The aim is to find the pressure at which the density of CoRuSi4 (R-3m) reaches 5.7 g/cm³, within 0.1 g/cm³. This is determined by calculations with PET-OMat-S in UPET 0.3.1. Runs are restricted to the settings 0, 5, 10 and 20 GPa.

The first run, at 0 GPa, gives 5.4 g/cm³. At this stage the result was too low. It is known that pressure raises the density. Accordingly, the search moved to 10 GPa, where the calculated value was 5.7 g/cm³. This satisfies the tolerance. In total the search comprised two runs.